Goal: a film height of 2.84 Å (tolerance 0.01 Å) for MnFeSeS (single layer), by adjusting the strain along the line at right angles to a shortest lattice vector under uniaxial stress. Method: SevenNet-0 in SevenNet 0.13.0. Calculations can be carried out at -2.4, -1.2, 0, +1.2 and +2.4 % and at no other setting.

I started at 0 % and obtained 2.81 Å. The value is below the target. To find the direction, I tried +1.2 %, which gave 2.78 Å.

The linear estimate from the two latest runs is −1.2 %. Taking the nearest setting, −1.2 %, I obtained 2.84 Å. The result lies within the tolerance of the target, so no further runs are needed.